The task is to pick from 9 crystals of space group Cmcm that contain silicon one whose maximum atomic spin moment is 6.93 μB, to within 0.20 μB. I run PBE+U calculations in VASP for one candidate after another. Earlier calculations give the volume per atom of each candidate, as listed below.

| candidate | volume per atom (Å³) |
|---|---|
| Gd3Pd2SiAs2 | 21.1 |
| VCuSiO4 | 10.6 |
| CaCrSi2O7 | 12.6 |
| KCr3Si2O9 | 12.8 |
| Gd3Pd2Si3 | 20.2 |
| BaCrSi2O7 | 13.6 |
| EuRe2SiC | 16.3 |
| BaVSi2O7 | 13.7 |
| SrCrSi2O7 | 12.8 |

Among crystals of space group Cmcm that contain silicon, a larger volume per atom has mostly gone with a larger maximum atomic spin moment in earlier results, and this guides my choice.

First I calculate CaCrSi2O7: 2.13 μB. Since that falls short, I pick Gd3Pd2Si3, with the larger volume per atom of 20.2 Å³. Its result is 6.97 μB. This crystal is the answer, and I need no further candidates.